The runs below search for the pressure that gives SrTiO3 (Amm2) a minimum optical phonon frequency of 88 cm⁻¹, allowing 4 cm⁻¹ either way. They were done with PBEsol in VASP 6.6.1. Within this data set, results can only be looked up at 1.5, 3, 4.5 and 6 GPa.

Starting at 1.5 GPa, the calculation gives 13 cm⁻¹.

The first run used a setting at one end of the available range, and its value came out too low. Only settings on one side of it remain, so the next run uses 3 GPa. It gives 48 cm⁻¹.

Drawing a straight line through the last two results puts the target near 4.7 GPa. The closest setting that can be used is 4.5 GPa, and it gives 71 cm⁻¹.

Following a straight line through the two most recent runs, the target would be met at roughly 5.6 GPa. At 6 GPa, the nearest setting, the result is 86 cm⁻¹.

This is within the tolerance, and the search ends after four runs.